Which pressure gives Zn4TeSe3 (P-43m) a minimum direct gap of 2.21 eV, within 0.02 eV? Runs with HSE06@PBE in GPAW 26.7.0 settle it. Structures were relaxed beforehand with PBE. Calculations are limited to the settings 0, 2, 4 and 8 GPa.

The first run, at 0 GPa, gives 1.83 eV.

With the starting setting at one end of the range giving too low a value, all remaining candidates lie on one side. Running 2 GPa gives 1.96 eV.

From a straight line through the last two points, the target lies at about 5.8 GPa. At 4 GPa, the nearest available setting, the run gives 2.06 eV.

A straight line through the last two results points to roughly 7.0 GPa. We take 8 GPa, the nearest setting available, and get 2.21 eV.

That meets the target 2.21 eV within the tolerance. Search complete after four runs.

The following table gives every run described above, listed in the order of execution.

| pressure (GPa) | minimum direct gap (eV) |
|---|---|
| 0 | 1.83 |
| 2 | 1.96 |
| 4 | 2.06 |
| 8 | 2.21 |